**Screening films that contain phosphorus for a target ionisation energy**

The target is an ionisation energy of 5.342 eV ± 0.060 eV. Among 13 films that contain phosphorus, candidates are calculated one by one using revTPSS (VASP). The calculations used structures relaxed at the PBEsol level. The band gap of the candidates, known from previous calculations, is listed below.

| candidate | crystal structure | film | band gap (eV) |
|---|---|---|---|
| Ga5As4P(11-20) | R3m | 4.0 Å | 1.7 |
| GaIn2As2P(010) | Cm | 4.2 Å | 1.7 |
| Ga5As2P3(11-20) | R3m | 3.9 Å | 1.7 |
| Cd2PI(11-20) | P3m1 | 6.5 Å | 1.7 |
| In3AsP2(11-20) | P3m1 | 8.4 Å | 1.3 |
| In3AsPN(100) | Imm2 | 4.0 Å | 0.5 |
| In2AsP(11-20) | P3m1 | 8.4 Å | 1.5 |
| ZnP2(001) | – | 14 Å, P at the surface | 1.6 |
| Al2InAs2P(100) | I-4m2 | 10.1 Å | 0.6 |
| Na4HgP2(11-20) | R-3m | 12.4 Å | 0.8 |
| Ga2InAsP2(010) | Imm2 | 8.0 Å | 0.8 |
| Al2AsP(11-20) | R3m | 17.7 Å | 1.0 |
| Na3AlP2(001) | Ibam | 9.0 Å | 1.2 |

The selection is guided by earlier results for films that contain phosphorus: in these, band gap and ionisation energy mostly increase together.

1. The search starts with In2AsP(11-20): 5.251 eV.
2. The value falls short of the target. ZnP2(001), whose band gap is larger at 1.6 eV, is calculated next. It gives 5.028 eV.
3. The result for ZnP2(001) moved away from the target, contrary to the rule of thumb, indicating that band gap is not the only factor. As the value lies below the target, the search continued with Ga5As4P(11-20), which has a larger band gap of 1.7 eV and gives 5.289 eV.

As this result lies within tolerance of the target value, this crystal is the one sought.